Among 12 crystals that contain lithium, one with a formation energy of -2.534 eV/atom (tolerance 0.090 eV/atom) is sought. Each candidate is calculated in turn with PBEsol in VASP.

Each candidate's mean nearest-neighbour distance, taken from earlier calculations, is listed below.

```json
[
  {"candidate": "LiAlPtSn", "structure": "F-43m", "mean nearest-neighbour distance (Å)": 2.749},
  {"candidate": "NaLiTa2O6", "structure": "Pmm2", "mean nearest-neighbour distance (Å)": 2.006},
  {"candidate": "Li2MnF6", "structure": "Cmmm", "mean nearest-neighbour distance (Å)": 1.808},
  {"candidate": "LiSb2", "structure": "Cmcm", "mean nearest-neighbour distance (Å)": 2.973},
  {"candidate": "Li3Bi", "structure": "Fm-3m", "mean nearest-neighbour distance (Å)": 2.877},
  {"candidate": "LiMnPO4", "structure": "I-4", "mean nearest-neighbour distance (Å)": 1.684},
  {"candidate": "Li2PrAl2", "structure": "P4/nmm", "mean nearest-neighbour distance (Å)": 2.763},
  {"candidate": "CsLiH2O2", "structure": "Pm", "mean nearest-neighbour distance (Å)": 1.448},
  {"candidate": "LiCuHgPbTe4", "structure": "I-4", "mean nearest-neighbour distance (Å)": 2.640},
  {"candidate": "LiCd5O3F5", "structure": "R3m", "mean nearest-neighbour distance (Å)": 2.148},
  {"candidate": "K2Li3TlI3Br3", "structure": "Cm", "mean nearest-neighbour distance (Å)": 2.980},
  {"candidate": "Li4Cu4As3P", "structure": "Amm2", "mean nearest-neighbour distance (Å)": 2.462}
]
```

Among crystals that contain lithium, a larger mean nearest-neighbour distance has mostly gone with a higher formation energy in earlier results, and the choice follows this.

The first candidate is LiCd5O3F5, with a formation energy of -1.724 eV/atom. To come down, the search turns to a smaller mean nearest-neighbour distance: Li2MnF6 (mean nearest-neighbour distance 1.808 Å) yields -2.585 eV/atom. This matches -2.534 eV/atom within the tolerance, so this crystal is the one looked for.